### Search among crystals of space group P6/mmm for a target volume per atom

Of 8 crystals of space group P6/mmm, which reaches a volume per atom of 22.9 Å³, within 0.5 Å³? Calculations with r2SCAN in GPAW answer this, one candidate at a time.

The mean atomic mass of each candidate is already known:

```
candidate,mean atomic mass (u)
GaSb,95.7
LaHg2,180.0
LuB2,65.5
Li2Pd,40.1
LaZn2,89.9
LaCd2,121.2
SrGa2,75.7
BaGa5,81.0
```

The choice is guided by earlier results for crystals of space group P6/mmm: a higher mean atomic mass usually comes with a larger volume per atom.

The search starts with Li2Pd, which gives 13.9 Å³. The result lies below the target, so GaSb is tried next, as its mean atomic mass is higher (95.7 u). It gives 23.9 Å³. Following a linear estimate, the target should lie at a mean atomic mass of about 90.1 u. No remaining crystal is closer to this than LaZn2, at 89.9 u. Its result is 22.9 Å³. That is close enough to the target, and this crystal is the one looked for.